Matching a wanted density across crystals of space group P-6m2 that contain sulfur

Calculations with PBE+D3(BJ) in GPAW, one candidate at a time, look for a density of 4.9 g/cm³ within 0.1 g/cm³ among 11 crystals of space group P-6m2 that contain sulfur. Candidates and their known mean atomic mass:

```
candidate  mean atomic mass (u)
ReSnS4                     72.2
TiMoTe2S2                  77.2
VSnTe2S2                   81.5
BiSbS4                     76.5
GaTlS2                     84.6
ReSeS                      99.1
NbVS4                      45.3
TaW3Te2S6                  98.3
NbReS4                     67.9
WSnTeS3                    87.7
VWMo2S8                    56.9
```

Previous results for crystals of space group P-6m2 that contain sulfur mostly pair a higher mean atomic mass with a higher density, and candidates are chosen accordingly.

Starting with ReSeS: density 9.3 g/cm³.

The result is too high, which points to a lower mean atomic mass. The next candidate is therefore VWMo2S8, with a mean atomic mass of 56.9 u, and it gives 5.5 g/cm³.

The last two results, joined linearly, point to a mean atomic mass of about 50.2 u. Of those left, NbVS4 is closest (45.3 u). Result 4.3 g/cm³.

Search ended without a match after three runs. The results so far and the search rule place the wanted mean atomic mass between 45.3 u and 56.9 u, but no untried candidate falls in that range. Closest result: VWMo2S8, with 5.5 g/cm³.